There are 10 crystals of space group P4/mmm to choose from. We want one whose density is 4.664 g/cm³, within 0.200 g/cm³, and we calculate one candidate at a time with PBEsol in CP2K 2026.2.

Each candidate comes with a known mean atomic mass, as listed here.

| candidate | mean atomic mass (u) |
|---|---|
| TiAl5Cu | 35.19 |
| NbRhIr2 | 145.06 |
| In8Te3SO8 | 73.07 |
| SrTi2GeO6 | 35.20 |
| BiSb | 165.37 |
| NaBi | 115.98 |
| NbGaPb2O6 | 67.30 |
| MnPd | 80.68 |
| NaAs | 48.96 |
| BaHfAl2O6 | 46.58 |

Among crystals of space group P4/mmm, a higher mean atomic mass has mostly gone with a higher density in earlier results. This helps us decide which candidate to try. We begin with NbRhIr2. Its density comes out as 16.578 g/cm³. Too high. To bring the value down, we move to a lower mean atomic mass. The next candidate is TiAl5Cu with 35.19 u, and it gives 3.705 g/cm³. From the last two points, a straight line gives a mean atomic mass of about 43.37 u for the target. We pick BaHfAl2O6, whose mean atomic mass of 46.58 u is nearest, and obtain 7.354 g/cm³. A straight line through the last two results puts the target at a mean atomic mass of about 38.18 u. Of the crystals left, SrTi2GeO6 comes nearest, with 35.20 u. It gives 4.998 g/cm³. Let us take stock. The results so far, combined with the rule that guided our choices, say that the crystal we seek should have a mean atomic mass between 35.19 u and 35.20 u. Checking the list of untried candidates, we find none in this range. The search therefore ends without a find. For comparison, the closest value seen across four runs was 4.998 g/cm³, for SrTi2GeO6.